**Tuning the surface energy of NiGe (Pnma) by thickness of a film with (110) faces**

This search determines the thickness of a film with (110) faces that gives NiGe (Pnma) a surface energy of 1.71 J/m² within 0.01 J/m². Each run is a PBEsol calculation in SIESTA 5.4.2. Results can be obtained for 4.3, 5.8, 7.2 and 8.7 Å, and for no setting in between or beyond.

The initial run is at 8.7 Å. It gives 1.97 J/m². The first run used the setting at one end of the range. Its value was too high. Only settings on one side are left, so 5.8 Å is next. It gives 1.93 J/m². The change was in the right direction but too small. A run further on, at 4.3 Å, gives 1.71 J/m². This run is within the tolerance. No further settings are tried.

The table below lists all runs described above in the order they were performed.

| thickness (Å) | surface energy (J/m²) |
|---|---|
| 8.7 | 1.97 |
| 5.8 | 1.93 |
| 4.3 | 1.71 |